Which of the crystals that contain silver has the wanted maximum zone-centre phonon frequency without LO shift

Problem: which of 13 crystals that contain silver has a maximum zone-centre phonon frequency without LO shift of 247 cm⁻¹, to within 10 cm⁻¹? We calculate the maximum zone-centre phonon frequency without LO shift with PBE in the unnamed code, one candidate at a time.

For each candidate we already have the mean atomic mass, which is shown here.

| candidate | structure | mean atomic mass (u) |
|---|---|---|
| AgMo | CsCl type | 101.9 |
| SrZrGa2Ag2 | Imm2 | 89.0 |
| CrAgSe2 | R3m | 79.5 |
| Ni2AgSn | Heusler | 86.0 |
| LiAgF2 | I-42d | 38.2 |
| CoAgO2 | P6_3/mmc | 49.7 |
| SrAg2Hg | Cmcm | 126.0 |
| Ag3SbS3 | R3c | 77.4 |
| LiZrNbAg | Pmm2 | 74.7 |
| GaAgAsCl | I2_12_12_1 | 72.0 |
| CdAg2GeSe4 | I-42m | 89.6 |
| InAgSe2 | I-42d | 95.2 |
| AgCl | rock salt | 71.7 |

Among crystals that contain silver, a higher mean atomic mass has so far mostly gone with a lower maximum zone-centre phonon frequency without LO shift. This guides the choice of the next candidate.

The first candidate is AgMo, and its maximum zone-centre phonon frequency without LO shift comes out as 169 cm⁻¹. The result is below target, so CdAg2GeSe4, with a lower mean atomic mass of 89.6 u, is next. It gives 249 cm⁻¹. This is the crystal that meets the target of 247 cm⁻¹, so the search is complete.